## Selection by ionisation energy within a set of films with (010) faces

We sought to identify which of 10 films with (010) faces has an ionisation energy of 4.86 eV, to within 0.08 eV, by calculating the ionisation energy of one candidate at a time with r2SCAN in VASP.

The table below gives the band gap of every candidate as known from previous calculations.

```json
[
  {"candidate": "MgGeP2(010)", "crystal structure": "Pna2_1", "film": "12.2 Å", "band gap (eV)": 1.68},
  {"candidate": "Al4AsP3(010)", "crystal structure": "Cm", "film": "9.8 Å", "band gap (eV)": 1.32},
  {"candidate": "V2O5(010)", "crystal structure": "Pmmn", "film": "11.7 Å", "band gap (eV)": 1.43},
  {"candidate": "Al3AsPN(010)", "crystal structure": "Imm2", "film": "3.7 Å", "band gap (eV)": 1.62},
  {"candidate": "Al2BAs3(010)", "crystal structure": "Imm2", "film": "17.1 Å", "band gap (eV)": 0.85},
  {"candidate": "ScAl5N6(010)", "crystal structure": "C2/m", "film": "13.2 Å", "band gap (eV)": 1.31},
  {"candidate": "AlGaInAs3(010)", "crystal structure": "Imm2", "film": "6.2 Å", "band gap (eV)": 0.53},
  {"candidate": "AlB3P2N2(010)", "crystal structure": "Cm", "film": "6.1 Å", "band gap (eV)": 1.21},
  {"candidate": "NaNO2(010)", "crystal structure": "Imm2", "film": "13.6 Å", "band gap (eV)": 2.25},
  {"candidate": "YNbO4(010)", "crystal structure": "Imm2", "film": "13.2 Å", "band gap (eV)": 4.21}
]
```

In previous work on films with (010) faces, crystals with a larger band gap were found for the most part to have a higher ionisation energy. This observation informed the order in which candidates were examined.

The search started with Al3AsPN(010), yielding 5.12 eV.

Since the value was too high, ScAl5N6(010) was calculated next, its band gap of 1.31 eV being smaller. The result was 4.85 eV.

This crystal thus satisfies the target of 4.86 eV and concludes the search.